## Minimum direct gap among sheets that contain sulfur

This entry searches 12 sheets that contain sulfur for a minimum direct gap of 1.553 eV, allowing a deviation of 0.040 eV. Each candidate is calculated separately with PBE+D3(BJ) in the unnamed code.

Listed below is the mean nearest-neighbour distance of each candidate, as found in earlier calculations.

```
candidate                           form  mean nearest-neighbour distance (Å)
WTeS                            2 layers                               2.5048
Hf4PtSe2S8                      2 layers                               2.5133
Pt3Se4S2                    single layer                               2.4498
Hf2Se3S                         2 layers                               2.6144
HfPt2S6                         2 layers                               2.4135
Cu2WS4                          4 layers                               2.2606
ZrSeS                       single layer                               2.6034
In4TeSeS2                       3 layers                               2.5964
WSeS           parallel, S over a hollow                               2.4537
ZrHf2Se4S2                      2 layers                               2.5990
Au2SO4                          2 layers                               1.6632
AlGa2In3Se3S3                   2 layers                               2.4907
```

The selection is guided by a trend found earlier for sheets that contain sulfur: those with a larger mean nearest-neighbour distance tend to have a smaller minimum direct gap. Starting with HfPt2S6, one obtains a minimum direct gap of 1.288 eV. Since the value is too low, Cu2WS4 is calculated next, its mean nearest-neighbour distance (2.2606 Å) being smaller. The result is 1.538 eV. Its value lies within the tolerance, and this crystal is accordingly the one that was sought. The search required two runs.